# Control of density in CoSn (P6/mmm) by strain along [0001] under uniaxial stress

The aim is to find the strain along [0001] under uniaxial stress at which CoSn (P6/mmm) has a density of 8.553 g/cm³, within 0.010 g/cm³. The density is calculated with PET-OMat-S in UPET. Calculations are available only at -3, -1.5, 0, +1.5 and +3 %.

We start at 0 %, which gives 8.623 g/cm³. The value so far is too high. Since stretching a crystal usually lowers its density, the next setting is +3 %, which gives 8.485 g/cm³. From a linear estimate through the last two points, the target lies at about +1.5 %. The run at the nearest available setting, +1.5 %, gives 8.556 g/cm³. With this result inside the tolerance, the search is complete after three runs.